The aim is to find, among 9 crystals that contain indium, a crystal whose effective electron mass is 0.24 mₑ to within 0.01 mₑ. Each candidate is calculated in turn with LDA using CP2K.

Here are the values of band gap for the candidates, all from earlier calculations:

| candidate | structure | band gap (eV) |
|---|---|---|
| Al2In3P5 | Imm2 | 1.210 |
| YSc2InN4 | R-3m | 0.587 |
| AlGa2InP4 | Amm2 | 1.003 |
| GaInSe2 | P-3m1 | 0.341 |
| AlIn2AsP2 | I-4m2 | 0.841 |
| AlGaInAs3 | Cm | 0.540 |
| AlInB2N4 | P3m1 | 0.925 |
| YScGaInN4 | P2/m | 1.463 |
| ScInGe2O7 | C2 | 3.015 |

The choice of candidates is guided by earlier results for crystals that contain indium, in which a larger band gap has mostly gone together with a larger effective electron mass.

First up is YScGaInN4, with a result of 0.41 mₑ.

That is too high, so the next candidate should have a band gap that is smaller: AlIn2AsP2, with 0.841 eV. It gives 0.08 mₑ.

Drawing a straight line through the two most recent results suggests a band gap near 1.143 eV, so the next candidate is Al2In3P5, with 1.210 eV, which yields 0.35 mₑ.

Following a linear estimate based on the last two results, a band gap near 1.060 eV should hit the target. Among the candidates left, AlGa2InP4 (1.003 eV) is nearest and gives 0.24 mₑ.

This is the one we were after, which ends the search after four runs.